We look for the biaxial strain in the (0001) plane at which Si3Ge (R3m) has a mean nearest-neighbour distance of 2.439 Å, within 0.002 Å. The runs use GFN1-xTB in tblite 0.8.0. Calculations exist for -1.5, 0, +1.5 and +3 % and for no other settings.

The first run, at 0 %, gives 2.433 Å. Because stretching a crystal usually moves its atoms apart, a result that is too low calls for a move toward +3 %. That run gives 2.446 Å. The linear estimate is about +1.4 %. We use +1.5 %, the nearest setting, and obtain 2.440 Å. The result meets the tolerance. We stop here.